### Matching a required band gap within crystals that contain antimony

The search covers 16 crystals that contain antimony. Target: a band gap of 3.17 eV, tolerance 0.10 eV. Each candidate is calculated separately with PBE+D3 in VASP 6.6.1. Structural relaxation was done separately, with PBE+D3(BJ), prior to these calculations.

Each candidate's mean atomic mass is available in advance, as listed:

```
candidate    structure  mean atomic mass (u)
BiSbS2Br2       Pmn2_1                 92.44
Sb2As2Te5Se         Pm                111.03
BiSbSe3             Cm                113.53
In2BiSb           P4mm                140.09
Sb3AsO6           P2_1                 53.62
SbAsO3          P2_1/c                 48.94
Sb2Te2Se           R3m                115.54
BiSbS3            C2/m                 85.38
BiSb3S4Br4          Pm                 85.18
Al2BiSb           P4mm                 96.18
BiSbTe3           C2/m                142.71
SbSBr             Pnma                 77.91
BiSbTe2Se          R3m                132.98
Sb2Se3            Pnma                 96.09
InSb3S6            R3m                 67.25
AlInBiSb          Pmm2                118.14
```

Among crystals that contain antimony, mean atomic mass and band gap mostly move in opposite directions in earlier results: a higher mean atomic mass goes with a smaller band gap. The search uses this.

First run: Al2BiSb, giving 0.00 eV. Since the value falls short of the target, Sb3AsO6 is chosen next for its lower mean atomic mass of 53.62 u. Result: 2.91 eV. By a linear estimate from the last two results, the target lies at a mean atomic mass near 49.82 u. SbAsO3, at 48.94 u, is the closest remaining candidate and gives 3.21 eV. This crystal meets the target of 3.17 eV within tolerance. The search ends after three runs.